Task: find the biaxial strain in the (001) plane at which the mean nearest-neighbour distance of HfTiIr2Si4 (Pm) reaches 2.4288 Å within 0.0020 Å, using PET-MAD-S 1.6 calculations in UPET. Runs can be made at -2, -1, 0, +1 and +2 % only.

Start at +2 %, which gives 2.4401 Å. So far the value is too high, and stretching a crystal usually moves its atoms apart. This points to +1 %, giving 2.4277 Å. The result is close enough to 2.4288 Å, so the search is complete after two runs.